Target: an effective electron mass of 1.25 mₑ ± 0.04 mₑ, sought among 11 crystals of four elements. Each candidate is a separate vdW-DF3-opt2 calculation in Quantum ESPRESSO.

The candidates and their band gaps, as obtained in earlier calculations, are as follows:

| candidate | structure | band gap (eV) |
|---|---|---|
| ScAl2B3N6 | P31m | 3.56 |
| Zn2GaAgS4 | I-42m | 1.33 |
| Mg2SiGeAs4 | I-4 | 0.92 |
| PH13C16O2 | P-1 | 1.11 |
| Sc2AlB3N6 | P31m | 2.40 |
| GaCd2AgS4 | I-42m | 0.81 |
| Mg4ZnHgO6 | P-3m1 | 1.12 |
| ZnSiSbP | I2_12_12_1 | 0.40 |
| Mg4ZnSnO6 | P-3m1 | 0.71 |
| Zn2AlAgSe4 | I-42m | 1.05 |
| Ca2AuBrO2 | R-3m | 2.87 |

Earlier results for crystals of four elements show that those with a larger band gap mostly have a larger effective electron mass, and this guided the choice of candidates.

Starting with Mg4ZnSnO6, the calculated effective electron mass is 0.79 mₑ.

The value is below the target, so Mg4ZnHgO6 is chosen for its larger band gap of 1.12 eV. Its result is 0.40 mₑ.

Against expectation, Mg4ZnHgO6 took the result away from the target. Clearly more than band gap is involved. The search proceeds with the remaining candidates. As the result falls short of the target, the next candidate has a larger band gap. Sc2AlB3N6 (2.40 eV) yields 1.22 mₑ.

This crystal meets the target within the tolerance, and the search finished after three runs.